Among 11 films that contain oxygen, the workflow seeks one with an ionisation energy within 0.10 eV of 6.64 eV, calculating the ionisation energy with PBEsol in GPAW for one candidate at a time. Earlier calculations give the mean nearest-neighbour distance of each candidate:

```
candidate       crystal structure    film  mean nearest-neighbour distance (Å)
CuScO2(11-20)            P6_3/mmc   8.0 Å                                1.882
TiO2(100)                P4_2/mnm   6.9 Å                                1.871
Al2O3(0001)                  R-3c   8.7 Å                                1.804
LaNbSi2O8(100)              I-4m2  10.3 Å                                1.736
Na2SO4(010)                  Fddd   7.3 Å                                1.723
Y2TeO6(10-11)                 R-3  14.7 Å                                1.969
Bi2TeO2(101)               I4/mmm   7.6 Å                                2.349
TaAlO4(100)                  C2/m   5.8 Å                                1.847
MgGeO3(0001)                  R-3   4.6 Å                                1.903
ZrHfO4(001)                  P2_1  10.5 Å                                2.020
Cu2O(111)                   Pn-3m  12.2 Å                                1.840
```

For films that contain oxygen, the ionisation energy is mostly lower where the mean nearest-neighbour distance is larger, according to earlier results. The next candidate is chosen on this basis. Cu2O(111) comes first and gives 4.78 eV. Since the value is too low, the next candidate is LaNbSi2O8(100), whose mean nearest-neighbour distance is smaller (1.736 Å). Result: 6.97 eV. Since the value is too high, the next candidate is Al2O3(0001), whose mean nearest-neighbour distance is larger (1.804 Å). Result: 6.62 eV. With this crystal the target 6.64 eV is met, and the search ends after three runs.